**Finding the biaxial strain in the (100) plane that gives Ga2AsP (P-4m2) the wanted minimum direct gap**

Using VASP with PBE, I searched for the biaxial strain in the (100) plane at which the minimum direct gap of Ga2AsP (P-4m2) comes to 0.542 eV, within 0.040 eV. The runs are limited to the following settings: -1, 0, +1 and +2 %.

Starting point 0 %, result 0.806 eV. Above target. To see which way to go, the next run is at −1 %, with 0.865 eV. That step went the wrong way. Trying +1 % on the other side gives 0.622 eV. The last two runs, joined by a straight line, hit the target at roughly +1.7 %. +2 % is the nearest setting I can use, and it gives 0.434 eV. The target of 0.542 eV lies between the results for +1 % and +2 %, which are neighbouring settings, but neither result is within the tolerance. The closest is +1 %, with 0.622 eV. A straight line between the two results reaches the target at about +1.4 %.